## Matching a target density within crystals of space group Cm

Problem: from 11 crystals of space group Cm, find a crystal with a density of 4.9 g/cm³ (tolerance 0.1 g/cm³). The density is computed with LDA in CP2K for one candidate at a time.

Known mean atomic masses of the candidates:

| candidate | mean atomic mass (u) |
|---|---|
| SiGe3 | 61.5 |
| MgZn2CdSeS3 | 55.3 |
| Al5GaP3N3 | 28.3 |
| Mg2Cd3O5 | 46.6 |
| Cd4TeS3 | 84.2 |
| Al2InSb2As | 81.2 |
| InTlN2 | 86.8 |
| MgZn2CdTe4 | 97.2 |
| Al2GaInSb4 | 90.7 |
| GeSn2TeSe3 | 96.4 |
| Al2GaCd3Bi3Te3 | 122.6 |

The choice is guided by a trend seen in earlier results for crystals of space group Cm: where the mean atomic mass is higher, the density is mostly higher.

The search begins with GeSn2TeSe3, and the result is 6.2 g/cm³. The last value is too high. Choosing a lower mean atomic mass leads to Al2InSb2As, with a mean atomic mass of 81.2 u, which gives 4.8 g/cm³. The search ends here after two runs: this crystal meets the target.